## Finding the biaxial strain in the (001) plane at which Zn2GaPN4 (I-4) reaches a set mean nearest-neighbour distance

Task: set the biaxial strain in the (001) plane so that the mean nearest-neighbour distance of Zn2GaPN4 (I-4) is 1.801 Å, within 0.001 Å. Method: PET-MAD-S 1.6. Program: UPET. Only the settings 0, +1, +2 and +3 % can be computed.

First run at 0 %. Result: 1.786 Å.

Result so far: too low. From physics, stretching a crystal usually moves its atoms apart. The search therefore continues with +2 %, which gives 1.796 Å.

A linear estimate from the last two runs gives about +3.0 %. The run is made at +3 %, the nearest setting. Result: 1.801 Å.

The target 1.801 Å is met within the tolerance. The search ends here.